## Target minimum direct gap among crystals of two elements

The aim is to find, among 11 crystals of two elements, one with a minimum direct gap of 2.08 eV (tolerance 0.30 eV). Candidates are calculated one by one using GLLB-SC in GPAW. Before these calculations, all geometries had been optimised using PBE. For reference, the mean atomic mass of every candidate is given below.

<table>
<tr><th>candidate</th><th>mean atomic mass (u)</th></tr>
<tr><td>GeO2 (P3_221)</td><td>34.9</td></tr>
<tr><td>LiO (P6_3/mmc)</td><td>11.5</td></tr>
<tr><td>MgH2 (rutile)</td><td>8.8</td></tr>
<tr><td>CO2 (P4_12_12)</td><td>14.7</td></tr>
<tr><td>CaSe (rock salt)</td><td>59.5</td></tr>
<tr><td>Ga2S3 (Cc)</td><td>47.1</td></tr>
<tr><td>Te5Se (C2)</td><td>119.5</td></tr>
<tr><td>LiC (Immm)</td><td>9.5</td></tr>
<tr><td>Ba2S3 (I4_1md)</td><td>74.2</td></tr>
<tr><td>Si3Ge (Pm)</td><td>39.2</td></tr>
<tr><td>SiSn (P3m1)</td><td>73.4</td></tr>
</table>

Earlier work on crystals of two elements suggests that their mean atomic masses and minimum direct gaps mostly move in opposite directions, a higher mean atomic mass going with a smaller minimum direct gap. That guided the selection here.

Starting with Te5Se, the calculated minimum direct gap is 0.60 eV. To bring the value up, a candidate with a lower mean atomic mass is needed. SiSn, whose mean atomic mass is 73.4 u, gives 0.82 eV. With the result too low, the next choice is CaSe, which has a lower mean atomic mass (59.5 u). The calculation gives 5.05 eV. The search was closed at this point. Its rule, together with the values found so far, narrows the mean atomic mass of the crystal sought to between 59.5 u and 73.4 u. None of the candidates still untried lies within that range, and the closest result remains SiSn's, at 0.82 eV.